**Comparing crystals of two elements against a target minimum direct gap**

The question is which of 12 crystals of two elements has a minimum direct gap of 1.178 eV, within 0.100 eV. To answer it, the minimum direct gap is calculated with BLYP in VASP, one candidate after the other. These calculations start from structures that had already been relaxed with PBEsol.

The candidates and their known values of the mean atomic mass are given below.

| candidate | structure | mean atomic mass (u) |
|---|---|---|
| Si3Ge5 | Cm | 55.9 |
| In2O3 | R-3c | 55.5 |
| InI | Cmcm | 120.9 |
| GeTe | R3m | 100.1 |
| CsSi | I4_1/acd | 80.5 |
| Nb2O5 | C2/c | 38.0 |
| Ta2O5 | Pmm2 | 63.1 |
| ZrO2 | Pnma | 41.1 |
| SiC | P6_3mc | 20.0 |
| Ta2O5 | Cmmm | 63.1 |
| GeS | R3m | 52.3 |
| ZrO2 | P2_1/c | 41.1 |

Among crystals of two elements, a higher mean atomic mass mostly goes with a smaller minimum direct gap, according to earlier results. The search uses this to choose the next candidate.

Calculating GeTe first gives a minimum direct gap of 0.527 eV. The result lies below the target. The next candidate therefore has a lower mean atomic mass: CsSi, at 80.5 u, which gives 1.171 eV. With this result, the search has found its crystal after two runs.